**Locating the thickness of a film with (001) faces at which TiSi2 (Cmcm) reaches a set density of states near the Fermi level**

We search for the thickness of a film with (001) faces that brings the density of states near the Fermi level of TiSi2 (Cmcm) to 0.70 states/eV per atom, allowing 0.02 states/eV per atom, using PW91 in VASP 6.6.1. The crystal structures had been relaxed with LDA before these calculations. The available runs cover 3.5, 5.3, 7.1 and 8.8 Å and no other settings.

At 5.3 Å, the first result is 0.50 states/eV per atom. This is too low, and one run does not show which way to go. A second run at 8.8 Å gives 0.34 states/eV per atom. Reversing direction, the run at 3.5 Å returns 0.70 states/eV per atom. This is within the tolerance, so the search stops here.